# Control of mean nearest-neighbour distance in Ti2N (rutile) by thickness of a film with (100) faces

The aim is to find the thickness of a film with (100) faces at which Ti2N (rutile) has a mean nearest-neighbour distance of 2.024 Å, within 0.002 Å. The mean nearest-neighbour distance is calculated with SevenNet-l3i5 in SevenNet. Calculations are available only at 5, 7.4, 9.9 and 12.4 Å.

The first run, at 9.9 Å, gives 2.056 Å. This lies above the target, and the direction is not yet known. The second run, at 12.4 Å, gives 2.062 Å. This step was in the wrong direction. Going to 7.4 Å, on the opposite side, gives 2.054 Å. The last step went in the right direction but not far enough, so the next run is at 5 Å. It gives 2.023 Å. The result lies within the tolerance, so the search stops here.

The complete sequence of runs described above is given in the following table.

```json
[
  {"thickness (Å)": 9.9, "mean nearest-neighbour distance (Å)": 2.056},
  {"thickness (Å)": 12.4, "mean nearest-neighbour distance (Å)": 2.062},
  {"thickness (Å)": 7.4, "mean nearest-neighbour distance (Å)": 2.054},
  {"thickness (Å)": 5, "mean nearest-neighbour distance (Å)": 2.023}
]
```